In this exercise, the defect formation energy of 14 germanium vacancies is calculated one at a time with PBE in VASP 6.6.1 until one comes within 0.4 eV of 10.4 eV.

From earlier calculations, the outward shift of the neighbours is already known for each candidate:

| candidate | crystal structure | defect | mean outward shift of neighbours (Å) |
|---|---|---|---|
| WMo3Si4Ge4 | P4mm | Ge vacancy (next to 5 Ge, 4 Mo and 1 W), cell of 23 atoms | -0.056 |
| WSiGe | I4mm | Ge vacancy, cell of 26 atoms | -0.036 |
| Si2GeN4 | P2_1/m | Ge vacancy, cell of 27 atoms | 0.090 |
| Pt4Si3Ge3 | P-6m2 | Ge vacancy (6-fold site), cell of 29 atoms | 0.024 |
| Ge3N4 | P31c | Ge vacancy (site 2 of 2), cell of 27 atoms | 0.047 |
| Ge2SiN4 | I-42d | Ge vacancy, cell of 27 atoms | 0.061 |
| Zr3Ag4Ge2 | P-62m | Ge vacancy, cell of 26 atoms | -0.072 |
| SiGe2Sn | R3m | Ge vacancy (next to 3 Si and 1 Sn), cell of 27 atoms | -0.524 |
| Li2GeTeO6 | R3 | Ge vacancy, cell of 39 atoms | 0.139 |
| Si7Ge3 | R3m | Ge vacancy (site 3 of 3), cell of 29 atoms | -0.350 |
| Ge3Sn3N8 | R3 | Ge vacancy, cell of 27 atoms | 0.274 |
| Si5Ge2 | R-3m | Ge vacancy (next to 1 Ge and 3 Si), cell of 41 atoms | -0.350 |
| Si6Ge7Sn | R3m | Ge vacancy (site 7 of 7), cell of 41 atoms | -0.620 |
| HfGeO4 | Cmmm | Ge vacancy, cell of 23 atoms | 0.286 |

To pick the next candidate, we use a trend seen in earlier results for germanium vacancies: a larger outward shift of the neighbours mostly comes with a higher defect formation energy.

First, the Ge vacancy in Si5Ge2 is calculated, giving 3.3 eV.

The result is too low, so the search moves to a larger outward shift of the neighbours. For the Ge vacancy in Ge3Sn3N8, with 0.274 Å, the value is 6.9 eV.

With the value below the target, the Ge vacancy in HfGeO4 is chosen for its larger outward shift of the neighbours of 0.286 Å. It yields 10.2 eV.

This crystal matches the target of 10.4 eV within the tolerance, so it is the one we were looking for.